**Finding the strain along [001] under uniaxial stress that gives Co7Cu (C2/m) its target transverse strain**

The question for Co7Cu (C2/m) is at which strain along [001] under uniaxial stress its transverse strain reaches -0.350 %, within 0.040 %. We are answering it with PBEsol calculations in GPAW 26.7.0. Runs are only possible at -1, -0.5, +0.5 and +1 %.

Starting from -1 %, we get 0.399 %. So far the result is too high. Since a crystal that is stretched in one direction usually shrinks across it, we moved to -0.5 % next, and that gave 0.202 %. From the last two points, a straight line hits the target at roughly +0.90 %. The closest setting on offer is +1 %, with a result of -0.357 %. We are now within the tolerance of the target, so no further runs are needed. In total the search took three runs.